Question: at which biaxial strain in the (0001) plane does the density of Cd2HgTe2Se (P3m1) reach 6.47 g/cm³, within 0.01 g/cm³? We answer it with calculations using Stillinger-Weber in LAMMPS 22 Jul 2025. The available settings are -0.75, 0, +0.75 and +1.5 %. There are no runs at any other setting.

First run, at 0 %: 6.59 g/cm³. We know that stretching a crystal usually lowers its density. With the current value too high, that points to +1.5 %, and the run there gives 6.47 g/cm³. That meets the target of 6.47 g/cm³ within the tolerance, which ends the search.